A target density of states near the Fermi level: choosing among films with (110) faces that contain hafnium

Here the search runs over crystals, not settings: 10 films with (110) faces that contain hafnium, each calculated in turn with r2SCAN in VASP, until one has a density of states near the Fermi level of 1.2 states/eV per atom within 0.1 states/eV per atom. Each candidate's mean nearest-neighbour distance is known from earlier calculations and is shown below.

| candidate | crystal structure | film | mean nearest-neighbour distance (Å) |
|---|---|---|---|
| HfTiNbC3(110) | I4mm | 6.7 Å | 2.1648 |
| HfTiCN(110) | P4/mmm | 6.6 Å | 2.1622 |
| ZrHf2CN2(110) | I4mm | 9.1 Å | 2.1882 |
| HfTaB2(110) | P4/mmm | 4.7 Å | 2.2855 |
| SrHf5(110) | P2/m | 11.1 Å | 2.9565 |
| Hf2Ni3Si4(110) | Cmce | 7.2 Å | 2.3583 |
| HfNbC2(110) | P4/mmm | 9.1 Å | 2.1974 |
| HfRu(110) | CsCl type | 9.1 Å | 2.7178 |
| HfTiN2(110) | P4/mmm | 6.6 Å | 2.1318 |
| HfAl(110) | Cmcm | 9.3 Å | 2.7179 |

Earlier results for films with (110) faces that contain hafnium show that those with a larger mean nearest-neighbour distance mostly have a higher density of states near the Fermi level. We use this to guide the choice. The first candidate is HfTiCN(110), with a density of states near the Fermi level of 0.3 states/eV per atom. Since the value is too low, the next candidate has a larger mean nearest-neighbour distance: HfAl(110) with 2.7179 Å, giving 0.8 states/eV per atom. That is too low, so the next crystal should have a larger mean nearest-neighbour distance: SrHf5(110), with 2.9565 Å. It gives 1.2 states/eV per atom. That is close enough to the target of 1.2 states/eV per atom, so this crystal is the answer.